I looked for the pressure at which Nb2WMo (Pmm2) has a density of 12.04 g/cm³, within 0.04 g/cm³. The runs used WC in SIESTA. The calculations can only be done at 0, 4, 8, 12 and 16 GPa, so those are the values to pick from.

At 12 GPa, the result was 12.22 g/cm³. We are too high at this point. It is known that pressure raises the density. That points to 8 GPa, which gives 12.05 g/cm³. This lies within the tolerance of the target. The search took two runs.